We sought the crystal among 15 crystals of space group Cmmm whose mean nearest-neighbour distance is 1.926 Å, within 0.030 Å. The mean nearest-neighbour distance was calculated for one candidate at a time with r2SCAN in GPAW. For all candidates, the mean atomic mass is known in advance, as listed below.

```
candidate   mean atomic mass (u)
IrRuO4                      59.5
ReW                        185.0
Ta2Se5                     108.1
Al3Ni2Ru                    49.9
Mg3ZnTe4                    81.1
TaAl2                       78.3
Ta3WS8                      81.9
NbW                        138.4
TiTa3C4                     79.8
Al4CoNiRu2                  53.5
Ta3WSe8                    113.2
SiGeO4                      27.5
WMo                        139.9
Ta3WO8                      71.2
ZrGeO4                      38.0
```

Earlier results for crystals of space group Cmmm show that those with a higher mean atomic mass mostly have a larger mean nearest-neighbour distance. This trend guides the choice of candidates.

We started with Al3Ni2Ru, which gave 2.485 Å. Since the value was above the target, we chose a crystal with a lower mean atomic mass. The choice was SiGeO4, at 27.5 u, which gave 1.808 Å. From the last two results, a linear estimate puts the target at a mean atomic mass of roughly 31.4 u. Among those left, ZrGeO4 is nearest with 38.0 u. It yielded 1.937 Å. It is therefore the crystal that was looked for. The search required three runs.